A target minimum direct gap of 0.391 eV for ZnHgS2 (P3m1), within 0.007 eV, is approached by varying the biaxial strain in the (0001) plane, with each run computed using PBEsol in GPAW. Only the settings -3.6, -2.4, -1.2 and 0 % were accessible to the calculations.

At 0 %, a value of 0.426 eV is obtained. The value from the first run at an extreme setting was found to be too high, which left settings on one side only. -2.4 % was taken next and gave 0.346 eV. A linear estimate from the last two runs places the target near -1.0 %, so the closest available setting, -1.2 %, is used next and yields 0.394 eV. The search is concluded at -1.2 %, where 0.394 eV meets the target. Three runs were performed in total.